Determination of the strain along [1-100] under uniaxial stress that gives GeBi2Te4 (R-3m) the required volume per atom

This section describes a search for the strain along [1-100] under uniaxial stress that brings the volume per atom of GeBi2Te4 (R-3m) to 32.36 Å³, within 0.02 Å³. All runs use r2SCAN+rVV10 in the unnamed code. The set of admissible settings is restricted to -3.6, -2.4, -1.2 and 0 %.

The first run, at −3.6 %, gives 32.06 Å³. The present value is too low. As stretching a crystal usually gives it more volume, the appropriate next setting is −1.2 %. The calculation at this setting gives 32.36 Å³. This value agrees with the target of 32.36 Å³ within the tolerance, so no further run is required.